PBEsol calculations in GPAW 26.7.0 are used to find, among 9 crystals that contain sulfur, one with an effective hole mass of 0.37 mₑ. A result within 0.02 mₑ counts as a match. Candidates are calculated one by one. Structures were relaxed beforehand with r2SCAN. The minimum direct gaps of the candidates come from earlier calculations. They are as follows.

```
candidate    structure  minimum direct gap (eV)
Zn3CdSe3S          R3m                    1.034
Lu2BeP2S         P-6m2                    1.331
MgCu2SiSe3S         Cm                    0.866
Ga2CuAuS4          I-4                    0.341
Cd4TeSeS2           Cm                    0.357
Li2BeSnS4          I-4                    2.497
GaCuSeS            P-4                    0.437
TiSnS4             I-4                    1.147
CaCu2SiSeS3         Cm                    1.681
```

Within crystals that contain sulfur, the effective hole mass is mostly larger where the minimum direct gap is larger. Earlier results show this trend. It guides which candidate comes next.

First candidate: Li2BeSnS4, with an effective hole mass of 0.61 mₑ. Above the target. The search turns to CaCu2SiSeS3, whose minimum direct gap is 1.681 eV, a smaller value. Its result is 0.69 mₑ. The result for CaCu2SiSeS3 moved away from the target, against the rule of thumb. The minimum direct gap is not all that counts. Since the value is too high, we pick MgCu2SiSe3S, whose minimum direct gap is smaller at 0.866 eV. The calculation gives 0.38 mₑ. The search ends with this crystal, after three runs. Its result is within the tolerance.